Adjustment of share of Ga replaced by Al to reach a prescribed lattice parameter a for Ga2PN (Cm)

At which share of Ga replaced by Al does the lattice parameter a of Ga2PN (Cm) come to 3.488 Å, within 0.003 Å? This is answered by r2SCAN calculations carried out in VASP. Calculations can be carried out only at 0, 37.5, 62.5, 87.5 and 100 %.

The first run, at 37.5 %, gives 3.503 Å. This is too high, and the direction is not yet known, so a second run is made at 62.5 %. It gives 3.486 Å. This result lies within the tolerance of the target value, so no further runs were made. Interpolating between the runs, a value of exactly 3.488 Å is expected at about 59.6 %.